### Selecting from crystals of space group R-3m by Young's modulus

The target is a Young's modulus of 182.63 GPa, within 10.00 GPa, among 11 crystals of space group R-3m. Each candidate is calculated separately with MACE-MPA-0 in MACE 0.3.16. Earlier calculations supply the following values of volume per atom:

```
candidate,volume per atom (Å³)
Ni4CuAuSn2,14.102
Ta5Nb3C8,11.286
Hf5As4C,18.096
Sc4VN5,10.809
Al3In2N5,10.273
TiNbAl3Co3,13.612
LaTlS2,29.909
Zn2GaIn3O8,12.618
Ti2Nb2MoC5,10.730
CoPt,13.709
LaCuPO,17.484
```

For crystals of space group R-3m, earlier results link a larger volume per atom to lower values of Young's modulus in most cases, which guides the choice of candidate.

Calculated first, Ta5Nb3C8 gives 512.68 GPa.

This is above the target. A candidate with a larger volume per atom should help, and Hf5As4C has one, at 18.096 Å³. Its result is 188.90 GPa.

This crystal is the one looked for, found after two runs.